We require a crystal, from 9 crystals of three elements, whose mean nearest-neighbour distance is 1.4929 Å (tolerance 0.0700 Å). Each candidate is calculated in turn with VASP at the vdW-DF-cx+U level.

The candidates and their known mean atomic masses are listed below.

```
candidate  structure  mean atomic mass (u)
MgZnO2          Cmmm                    30
ZrMo2O8        P-3m1                    37
KLuTe2          R-3m                   117
ZnCdTe2          R3m                   108
MgCO3           R-3c                    17
ZnCdO2           R3m                    52
CaCO3           R-3c                    20
ZrW2O8         P-3m1                    53
KGdTe2          R-3m                   113
```

Among crystals of three elements, a higher mean atomic mass has generally gone with a larger mean nearest-neighbour distance in earlier results, and the search is steered accordingly.

We began with KLuTe2, which gives 3.1388 Å. Since the value is too high, the search moves to a lower mean atomic mass and takes MgCO3 (17 u), which yields 1.4580 Å. This is the crystal sought, and the search ends after two runs.